This entry records a search for the shear strain between [010] and [100] at which Ni3Sn4 (C2/m) has a mean nearest-neighbour distance of 2.559 Å, to within 0.001 Å. All runs use PBEsol in the unnamed plane-wave code. Calculations could be carried out only at the following settings: 0, +1.2, +2.4 and +3.6 %.

Starting at 0 %, the calculation yielded 2.570 Å. Because the first run was made at the extreme setting and its result was too high, the search can proceed in one direction only. The run at +1.2 % followed and gave 2.566 Å. The last two results, joined by a straight line, indicate roughly +3.3 %. At +3.6 %, the closest setting, the result was 2.558 Å. This result falls within the accepted tolerance around the target of 2.559 Å. No further setting was tested.